At which biaxial strain in the (001) plane does the minimum direct gap of Si5GeN8 (Pm) come to 4.121 eV, within 0.010 eV? This was determined from PBE calculations in VASP. It should be kept in mind that calculations are possible at -1.5, -0.75, 0, +0.75 and +1.5 % and at no other settings.

A first calculation was made at 0 %, giving 4.075 eV. Because the value lies below the target and the direction is unknown after one run, a run at +1.5 % followed. It gives 3.933 eV. A straight line through the last two runs reaches the target at about -0.49 %. The nearest available setting is -0.75 %, which gives 4.120 eV. The result is close enough to the target of 4.121 eV, and three runs were needed in total.